Target: an elastic constant C13 of 19 GPa, within 4 GPa. Candidates: 14 crystals that contain scandium. Method: SevenNet-l3i5+D3(BJ) in SevenNet, one crystal per run. The table below lists the mean nearest-neighbour distance of each candidate, taken from earlier calculations.

| candidate | structure | mean nearest-neighbour distance (Å) |
|---|---|---|
| ScGaCu2O4 | P-3m1 | 1.89 |
| La3ScO6 | R3 | 2.21 |
| YScF6 | P-3m1 | 2.17 |
| Sc2Te3 | R-3m | 2.86 |
| Sr2ScNbO6 | P4/mmm | 2.15 |
| ScZr2TaO8 | I-4 | 2.02 |
| LaScTa2O8 | I-4 | 1.97 |
| ScAl2GaO6 | P-3m1 | 1.91 |
| Sc2GaInN4 | P-42m | 2.04 |
| ScBe2N2Cl | P-6m2 | 1.91 |
| ScAuO2 | R-3m | 2.08 |
| ScAlCu2O4 | P-3m1 | 1.89 |
| LaScFeBiO6 | R3 | 2.10 |
| LuScBr2O2 | P4mm | 2.43 |

For crystals that contain scandium, previous results indicate that the elastic constant C13 mostly falls as the mean nearest-neighbour distance rises: a larger mean nearest-neighbour distance tends to mean a lower elastic constant C13. The choice of candidate follows this trend.

The calculation for La3ScO6, our first candidate, returns 74 GPa. Since the value is too high, the next choice is LuScBr2O2, whose mean nearest-neighbour distance of 2.43 Å is larger. It yields 17 GPa. This crystal meets the target of 19 GPa within the tolerance, so it is the one we were looking for, found after two runs.